We want to find the strain along [11-20] under uniaxial stress at which ZnGeO3 (R3c) has a mean nearest-neighbour distance of 1.8767 Å, give or take 0.0006 Å. To get there, we run rigid-ion Morse in LAMMPS. The runs are limited to -2, -1, 0, +1 and +2 %, with nothing in between.

First try: 0 %, which gives 1.8878 Å. The value so far is too high, and we know that stretching a crystal usually moves its atoms apart. That points us to −1 %, which gives 1.8820 Å. If you draw a straight line through the last two points, it reaches the target near −1.9 %. So we go to −2 %, the closest available, and get 1.8765 Å. So we're within the tolerance, and that ends the search.

For reference, this is the full list of runs, kept in the order we ran them.

```
strain (%)	mean nearest-neighbour distance (Å)
0	1.8878
-1	1.8820
-2	1.8765
```